A wanted minimum direct gap for GaP (zinc blende), reached by changing the biaxial strain in the (001) plane

Search over biaxial strain in the (001) plane for GaP (zinc blende). Target minimum direct gap: 2.861 eV within 0.010 eV. Each run is an HSE06@PBE calculation in GPAW. Geometry relaxation was done separately, using PBEsol. The choice is limited to -1, -0.5, 0, +0.5 and +1 %. Runs at other settings are not possible.

Starting point: 0 %. Result: 2.789 eV. Below target. With one point the trend is unknown, so +0.5 % is tried next. Result: 2.703 eV.

A straight line through the last two runs reaches the target at about −0.42 %. The nearest available setting is −0.5 %. It gives 2.827 eV. The last two points on a straight line give about −0.77 % for the target. The run goes to −1 %, the nearest option, and gives 2.857 eV. The target was 2.861 eV. This result is within the tolerance. No further runs are needed.